To find the biaxial strain in the (001) plane that gives Ba2ZrTiO6 (Fm-3m) a mean nearest-neighbour distance of 2.2039 Å (within 0.0010 Å), I ran a series of PBE calculations in VASP 6.6.1. The set of settings is fixed at 0, +1.5, +3 and +4.5 %, and runs outside that set are not possible.

A first run at 0 % comes out at 2.1966 Å. The value so far is too low. Since stretching a crystal usually moves its atoms apart, the next setting to try is +1.5 %, which gives 2.2036 Å. This result is close enough to 2.2039 Å, and the search ends after two runs.